The aim is to find which of 10 crystals that contain zinc has a density of 5.591 g/cm³, within 0.100 g/cm³. The density is calculated for one candidate at a time with r2SCAN in VASP 6.6.1.

Known values of mean atomic mass for each candidate are given in the table.

```
candidate       structure  mean atomic mass (u)
Zn3P2               P-3m1                    52
MgZn4CdTe6             Cm                    97
Mg3Zn3Te5Se          P3m1                    82
Zn2Hg2PbS5           Imm2                    90
MgZn3Cd4Te5Se3         Pm                    97
Zn2SiGeP4              Pc                    44
ZnAgAuGeTe4           I-4                   119
ZnCdRh4O8           F-43m                    51
ZnSiCl6               P-3                    38
ZnCd3Te4             Amm2                   114
```

For crystals that contain zinc, earlier results indicate that the density is mostly higher when the mean atomic mass is higher. This rule guided the next choice.

The first candidate is ZnAgAuGeTe4, with a density of 6.554 g/cm³.

Since the value is too high, the next candidate should have a lower mean atomic mass. MgZn3Cd4Te5Se3 (97 u) is chosen and gives 5.359 g/cm³.

The value is under the target. Next is ZnCd3Te4, whose mean atomic mass is higher, at 114 u. The result is 5.656 g/cm³.

Since the result agrees with 5.591 g/cm³, this crystal is the one that was looked for.